We look for the pressure that brings the mean nearest-neighbour distance of TiCu4S4 (I-42m) to 2.20 Å. A deviation of 0.01 Å is allowed. The method is PBEsol, in ABINIT 10.8.3. Runs are possible only at 0, 5, 10 and 20 GPa.

Start at 0 GPa. The result is 2.29 Å. So far the value is too high. Since pressure usually brings the atoms closer together, we move to 5 GPa. The result is 2.24 Å. From the last two runs, a straight line puts the target at about 9.0 GPa. The nearest setting is 10 GPa. There we get 2.20 Å. The result is close enough to 2.20 Å. The search ends after three runs.